The task is to find, among 15 crystals of space group P-43m, the one with a transverse speed of sound of 5.52 km/s within 0.30 km/s. Calculations with GFN1-xTB in tblite 0.8.0 treat the candidates one by one.

The table below gives the known mean atomic mass for all candidates.

```
candidate  mean atomic mass (u)
Si5Sn3                       62
Si4Ge3Sn                     56
Ge3Sn5                      101
Si5Ge3                       45
Si3C5                        18
Ag3AuCl4                     83
B4As3P                       37
B4As3N                       35
AlB3P4                       23
Ge7Sn                        78
B4AsN3                       20
GaAl3As4                     56
SiGe7                        67
Ag4BrCl3                     77
B4PN3                        15
```

Among crystals of space group P-43m, a higher mean atomic mass mostly goes with a lower transverse speed of sound, according to earlier results. The search uses this to choose candidates.

The first candidate is B4AsN3. Its transverse speed of sound is 7.11 km/s. The result exceeds the target. The search moves to a higher mean atomic mass and takes B4As3P (37 u), which gives 5.18 km/s. The last two results, joined by a straight line, point to a mean atomic mass of about 34 u. B4As3N (35 u) lies nearest and gives 5.35 km/s. This crystal is the one the search looks for, so the search stops here.